The aim is to find the biaxial strain in the (0001) plane giving AlGa5N6 (P3m1) a mean nearest-neighbour distance of 1.945 Å, accurate to 0.002 Å. Each run is a PBEsol calculation in Quantum ESPRESSO 7.5. We can run calculations at -2.4, -1.2, 0, +1.2 and +2.4 % and at no other settings.

The first run, at 0 %, gives 1.931 Å. As stretching a crystal usually moves its atoms apart, and the result so far is too low, +1.2 % is tried next. It yields 1.944 Å. The result lies within the tolerance, which ends the search after two runs.